# BaZrAl2O6 (R32): pressure required for a target lattice parameter a

Calculations with PBE in GPAW 26.7.0 serve to find the pressure at which the lattice parameter a of BaZrAl2O6 (R32) equals 5.33 Å within 0.01 Å. Runs could be performed at 0, 4, 8 and 12 GPa and at no other settings.

Starting at 0 GPa, the result is 5.40 Å. The result is too high, and because pressure usually shortens the lattice parameters, the search moves to 8 GPa, where the value is 5.33 Å. The result meets the target of 5.33 Å within the tolerance, so the search stops here.